**Matching a desired band gap across crystals that contain bismuth**

Calculations with FLEUR at the PBEsol level are applied to 15 crystals that contain bismuth, one at a time, to find a crystal whose band gap is 2.40 eV within 0.10 eV. Before these calculations, all structures were relaxed using r2SCAN. The table below gives the mean atomic mass of each candidate, which is known beforehand.

```
candidate       structure  mean atomic mass (u)
Lu2BiAs            P4/nmm                   158
LiBi            NiAs type                   108
CsBiF4               R-3m                    70
Cs2NaBiCl6          Fm-3m                    71
KTi2BiO6            Fm-3m                    44
LaZnAuBi2            P3m1                   164
V6BiSb3               R3m                    88
BiBrO                Pnma                   102
Sr6BiAsN2           Fm-3m                    84
PbBiSbTe4           I-4m2                   150
HfRhBi       half-Heusler                   163
GeBi2Te2Se2         I-4m2                   129
TaNbBi2O8              P2                    68
BiO2                 C2/c                    80
NaLi2LaBi2          P-3m1                    99
```

Earlier results for crystals that contain bismuth show that those with a higher mean atomic mass mostly have a smaller band gap, and this trend guided the choice of candidates.

The first candidate is GeBi2Te2Se2, whose band gap comes out as 0.00 eV. Since the target is undershot, the next candidate is TaNbBi2O8, whose mean atomic mass is lower at 68 u, and it returns 2.35 eV. As this result meets the target within the tolerance, this crystal is the one being looked for, and the search was complete after two runs.